At what shear strain between [110] and [001] does the minimum direct gap of BAs (zinc blende) reach 3.13 eV, within 0.02 eV? We answer this with calculations using LDA in Elk. The structures were not relaxed with the same method: that step was done earlier with PBEsol. Only the following settings are available for runs: 0, +1.12, +2.25 and +3.38 %.

A first calculation at 0 % yields 3.26 eV. The result at the extreme setting exceeds the target, which leaves settings on a single side. Of these, +1.12 % is the next to run, and it returns 3.12 eV. Since this is within the tolerance, the search is finished after two runs. Between the runs, interpolation puts the exact target of 3.13 eV at about +1.04 %.